# Selection of a crystal from crystals of space group I4/mmm that contain silver for a set maximum zone-centre phonon frequency without LO shift

The aim was to find which of 8 crystals of space group I4/mmm that contain silver had a maximum zone-centre phonon frequency without LO shift of 205 cm⁻¹, within 3 cm⁻¹. The maximum zone-centre phonon frequency without LO shift was calculated with PBE in GPAW for one candidate at a time.

The mean atomic mass of each candidate was already known and is listed in the following table.

| candidate | mean atomic mass (u) |
|---|---|
| Ag2Se | 98.2 |
| Zr2Ag | 96.8 |
| YAg2 | 101.5 |
| NiAg3 | 95.6 |
| LuAg2 | 130.2 |
| BaAg2Se2 | 102.2 |
| ScAg2 | 86.9 |
| YAg2P2 | 73.3 |

The choice of candidates was guided by earlier results for crystals of space group I4/mmm that contain silver, in which the maximum zone-centre phonon frequency without LO shift was mostly lower where the mean atomic mass was higher.

The search began with Zr2Ag, which gave a maximum zone-centre phonon frequency without LO shift of 196 cm⁻¹. To raise the result, a candidate with a lower mean atomic mass was selected, namely NiAg3 (95.6 u). It gave 187 cm⁻¹. The outcome for NiAg3 did not follow the rule of thumb, showing that the mean atomic mass was only a partial guide, and the search continued. As the value fell short of the target, the next candidate was ScAg2, whose mean atomic mass was lower at 86.9 u. The result was 204 cm⁻¹. This crystal satisfied the requirement of 205 cm⁻¹, and the search closed after three runs.